Among 11 crystals that contain sulfur, one with a volume per atom within 0.40 Å³ of 26.39 Å³ is sought. Calculations are performed with SevenNet-l3i5 in SevenNet for a single candidate at a time. The candidates are listed below together with their mean atomic mass, which is known beforehand.

```
candidate           mean atomic mass (u)
Hf2TiS6 (Immm)                        66
Pb4SeS3 (Cmmm)                       125
BaSrV2S6 (P-6m2)                      52
MgCdS2O8 (Amm2)                       27
MnCu2SiS4 (Pmn2_1)                    42
SnPb2S3 (I4/mmm)                     105
Cd2PbSe2S (I-4m2)                    104
TiSn3Se4S4 (C2/m)                     71
SrCuBiS3 (Cmcm)                       76
Zn2SeS (P6_3mc)                       60
Li4SnS3O (Cmc2_1)                     29
```

The choice of candidates is guided by earlier results for crystals that contain sulfur, in which a higher mean atomic mass mostly accompanies a larger volume per atom. Pb4SeS3 is calculated first. Its volume per atom is 27.84 Å³. Since the result is too high, the search moves to a lower mean atomic mass. The candidate SnPb2S3, whose mean atomic mass is 105 u, gives 26.38 Å³. This result matches the target within the tolerance, so the crystal is the one being looked for. The search required two runs.